Among 13 crystals of the Cu3Au type, we look for one whose minimum optical phonon frequency equals 52.0 cm⁻¹ within 3.0 cm⁻¹. Quantum ESPRESSO calculates the minimum optical phonon frequency at the PBEsol level for one candidate at a time.

We already know the mean nearest-neighbour distance of each candidate from earlier calculations, listed here.

```
candidate  mean nearest-neighbour distance (Å)
Pt3Pb                                   2.8723
MnZn3                                   2.6357
Mg3Pd                                   2.9376
NbRh3                                   2.7193
YPt3                                    2.8714
CaTl3                                   3.3605
LiGa3                                   2.8167
TaPd3                                   2.7705
Ni3Pb                                   2.6478
ScPt3                                   2.7907
Ni3Au                                   2.5733
Zr3Hf                                   3.1482
Pd3Pb                                   2.8538
```

Earlier results show a trend within crystals of the Cu3Au type. A larger mean nearest-neighbour distance mostly comes with a lower minimum optical phonon frequency, which points to the next candidate.

1. Starting with Pt3Pb, we obtain 85.5 cm⁻¹.
2. To bring the value down, we pick a crystal with a larger mean nearest-neighbour distance, Zr3Hf at 3.1482 Å. It gives 101.3 cm⁻¹.
3. Contrary to the guiding rule, Zr3Hf lands further from the target. The mean nearest-neighbour distance does not decide the outcome alone, and we go on. To bring the value down, we pick a crystal with a larger mean nearest-neighbour distance, CaTl3 at 3.3605 Å. It gives 52.4 cm⁻¹.

That value meets the target, which identifies this crystal and ends the search.